## Minimum optical phonon frequency of K2Ag2TeSe (P4mm) versus biaxial strain in the (001) plane: search for a target value

The aim is to find the biaxial strain in the (001) plane at which the minimum optical phonon frequency of K2Ag2TeSe (P4mm) reaches 14.2 cm⁻¹, within 0.6 cm⁻¹. Calculations with PBEsol in VASP are used. Runs can be made at -1, 0, +1 and +2 % and at no other settings.

A first run at 0 % gives 17.8 cm⁻¹. This is too high, and one run does not show which way to go. A second run at −1 % gives 24.4 cm⁻¹. A straight line through the last two runs reaches the target at about +0.5 %. The nearest available setting, +1 %, gives 14.5 cm⁻¹. With the target of 14.2 cm⁻¹ met within tolerance, no further run is needed. The search took three runs.